Suppose we need the minimum optical phonon frequency of Al2Ga2Se3S (P3m1) to be 20.27 cm⁻¹, within 0.50 cm⁻¹. We find the pressure that achieves this by calculating with PBE+D3(BJ) in the unnamed code at one setting after another. The available settings are 0, 1.5, 3 and 6 GPa. Any answer therefore has to be one of these values.

Our first calculation is at 0 GPa. The result is 14.39 cm⁻¹. We started at the edge of the range of settings. That result was too low, which left only the settings on one side as candidates. Of these, 3 GPa came next, with a result of 21.35 cm⁻¹.

The results at 0 GPa and 3 GPa bracket the target. A run at 1.5 GPa, between the two, gives 18.63 cm⁻¹. The target of 20.27 cm⁻¹ falls between the results of the neighbouring settings 1.5 GPa and 3 GPa. Because neither result is within the tolerance and there is nothing in between to try, the search ends here. The closest result, 21.35 cm⁻¹, comes from 3 GPa. A straight-line estimate between the two gives about 2.4 GPa.